Here's the question. At what biaxial strain in the (0001) plane does the band gap of CdH2O2 (P-3m1) reach 2.269 eV, within 0.005 eV? We answer it with r2SCAN+D3(BJ) calculations in VASP 6.6.1. Runs are possible at -1, -0.5, 0, +0.5 and +1 %. That's the full list.

Let's begin at 0 %. We get 2.245 eV.

The value is too low. To see which way it moves, we need a second run. At +1 % it's 2.192 eV.

The straight line through the last two results reaches the target near -0.45 %. So next is -0.5 %, the closest we have. That gives 2.270 eV.

That is within the tolerance. We stop here.